The question is which of 9 crystals that contain nitrogen has a maximum zone-centre phonon frequency without LO shift within 100.00 cm⁻¹ of 3229.60 cm⁻¹. Calculations with r2SCAN+D4 in the unnamed plane-wave code are made for one candidate after another. The table below lists the mean nearest-neighbour distance for each candidate. The values come from earlier calculations.

```
candidate          mean nearest-neighbour distance (Å)
AlN (P6_3/mmc)                                  1.8965
CuBC4N4 (P-43m)                                 1.2713
Si3N4 (Fd-3m)                                   1.7981
LiH2N (I-4)                                     1.2814
Li4HN (I4_1/a)                                  1.9323
GaInN2 (P-4m2)                                  2.0104
GaN (zinc blende)                               1.9411
Li3N (P6/mmm)                                   2.0006
Si3N4 (P31c)                                    1.7237
```

Among crystals that contain nitrogen, a larger mean nearest-neighbour distance mostly goes with a lower maximum zone-centre phonon frequency without LO shift, as earlier results show. The search uses this to choose the next candidate.

Beginning with GaInN2, the calculated maximum zone-centre phonon frequency without LO shift is 636.91 cm⁻¹.

A result that is too low calls for a smaller mean nearest-neighbour distance. The candidate LiH2N has 1.2814 Å. It yields 3510.58 cm⁻¹.

Since the result lies above the target, a crystal with a larger mean nearest-neighbour distance is taken next: Si3N4 (P31c), at 1.7237 Å, which gives 1044.21 cm⁻¹.

The search closes here without a result. The rule that guided it, applied to the values obtained, calls for a mean nearest-neighbour distance from 1.2814 Å to 1.7237 Å. No untried candidate lies in that range. Of the crystals computed, LiH2N came closest, with 3510.58 cm⁻¹.